Aim: to find the strain along [0001] under uniaxial stress at which the volume per atom of ZnCd7Te4S4 (R3m) reaches 29.83 Å³, within 0.02 Å³. Method: PBE calculations in SIESTA 5.4.2. No setting other than 0, +1, +2 and +3 % can be used in the runs.

Run 1, at +1 %, gives 29.73 Å³. At this stage the result is too low, and stretching a crystal usually gives it more volume. Setting +2 % is therefore run next. It gives 29.84 Å³.

This is within the tolerance, and the search ends. Exactly 29.83 Å³ would, by interpolation, correspond to about +1.91 %.